The question is at which biaxial strain in the (001) plane the volume per atom of NiPtGe (I-4m2) reaches 15.58 Å³, within 0.01 Å³. I answer it with PBE calculations in CP2K 2026.2. The set of settings I can compute is fixed to -2.25, -1.5, -0.75 and 0 %, and no other setting can be checked.

My first calculation is at -1.5 %, with a result of 15.54 Å³.

So far the value is too low. It is known that stretching a crystal usually gives it more volume. I therefore choose -0.75 % as the next setting and obtain 15.58 Å³.

With this the target is met, and I close the search after two runs.